Target: a band gap of 1.23 eV (tolerance 0.01 eV) for Ga6PN5 (P31m), adjusted through the biaxial strain in the (0001) plane. Method: PBEsol, the unnamed code. The computed settings are restricted to 0, +0.5, +1 and +1.5 %.

A first run was made at 0 %. It gives 1.30 eV. A value that is too high at the very end of the range leaves only the settings on one side to be tried, and the search accordingly moved to +0.5 %, where the result was 1.28 eV.

A straight line through the last two runs reaches the target at about +1.75 %. The nearest available setting is +1.5 %, which gives 1.22 eV. This value lies within the tolerance of the target, and the search stops here.